### Tuning the volume per atom of SrSnO3 (I4/mcm) by share of Sn replaced by Zr

Problem: for SrSnO3 (I4/mcm), which share of Sn replaced by Zr brings the volume per atom to 14.22 Å³ within 0.02 Å³? Each trial is a PBE calculation in VASP. We may compute the crystal at 0, 25, 50, 75 and 100 % and at no other setting.

Start at 50 %: the result is 13.98 Å³. Too low. A single run does not tell the direction, so we try 25 % as well and get 13.87 Å³. That went the wrong way, so the next setting is 75 %, across from the earlier runs. It yields 14.10 Å³. Still short of the target in the right direction, we move further to 100 %. It yields 14.21 Å³. This matches 14.22 Å³ within the tolerance, which ends the search.